## Tuning the density of MoP (WC type) by biaxial strain in the (0001) plane

The question is which biaxial strain in the (0001) plane gives MoP (WC type) a density of 7.13 g/cm³, within 0.02 g/cm³. Runs at several settings with PBE in VASP answer it. For reference, the available settings are 0, +1.2, +2.4 and +3.6 %, and no others.

We begin at 0 %, which gives 7.25 g/cm³.

It is known that stretching a crystal usually lowers its density. With the current value too high, the next setting to try is +2.4 %, which yields 7.01 g/cm³.

A linear estimate from the last two runs puts the target near +1.2 %. The closest setting that can be used is +1.2 %, and it gives 7.13 g/cm³.

With this, the target of 7.13 g/cm³ is reached within the tolerance, and no further runs are needed.